Using VASP and SCAN, the band gap of 14 crystals with the zinc-blende structure is calculated one candidate at a time until a value of 4.1 eV within 0.2 eV is found. For each candidate, the formation energy has been obtained in earlier calculations. The values are as follows.

| candidate | formation energy (eV/atom) |
|---|---|
| ZnN | 0.5048 |
| MgSe | -1.4421 |
| CoN | 0.0806 |
| AlP | -0.7514 |
| SnSb | 0.2505 |
| AlAs | -0.6026 |
| MgS | -1.6696 |
| AlN | -1.6879 |
| InI | -0.4433 |
| YSe | -1.5693 |
| MnN | -0.2789 |
| AlSb | -0.2105 |
| HgTe | -0.1678 |
| InBi | -0.0861 |

Among crystals with the zinc-blende structure, a higher formation energy has mostly gone with a smaller band gap in earlier results. The choice of candidate is guided by this. For CoN, the first candidate, a band gap of 0.0 eV is obtained. With the result too low, AlN is calculated next, as its formation energy of -1.6879 eV/atom is lower. The value obtained is 3.9 eV. The target of 4.1 eV is met, so this is the crystal that was looked for.